**A wanted formation energy among crystals that contain gallium**

Question: which of 12 crystals that contain gallium reaches a formation energy of -0.44 eV/atom, within 0.08 eV/atom? I answer it one calculation at a time, with LDA in CP2K. I start from the volumes per atom calculated earlier for each candidate.

```
candidate    structure  volume per atom (Å³)
Al2GaAs2P         P3m1                21.490
GaCo         CsCl type                11.194
GaInPI            P4mm                25.656
Sc2AlGaN4         C2/m                 9.779
Ga3AlN4             Cm                10.960
TiGa            P4/mmm                14.672
GaIn3Te2Se2       P3m1                30.131
YAl2GaN4         P-42m                12.102
Ga8Sb3As4N        P3m1                22.835
AlGa2InO6           R3                 9.874
Sc6GaN7           R-3m                10.644
Al2Ga3InSb6       P3m1                28.970
```

Previous results for crystals that contain gallium link volume per atom and formation energy. Those with a larger volume per atom mostly have a higher formation energy, and I choose on that basis. I start with YAl2GaN4. Its formation energy comes out at -1.37 eV/atom. That is below the target. Next is Al2GaAs2P, with a larger volume per atom of 21.490 Å³. Result: -0.48 eV/atom. This is the crystal I was looking for.